Calculations with PBEsol in VASP were used to find the biaxial strain in the (001) plane giving Cd2Bi2S4IBr (Cm) a mean nearest-neighbour distance of 2.644 Å, within 0.001 Å. Only the settings 0, +1.2, +2.4 and +3.6 % were available for the runs.

The run at 0 % came first and gave 2.650 Å.

With the first run already at the end of the available settings and its result too high, only one side was left to search. The run at +1.2 % followed and gave 2.644 Å. With this the target was reached within the tolerance. The search took two runs in total.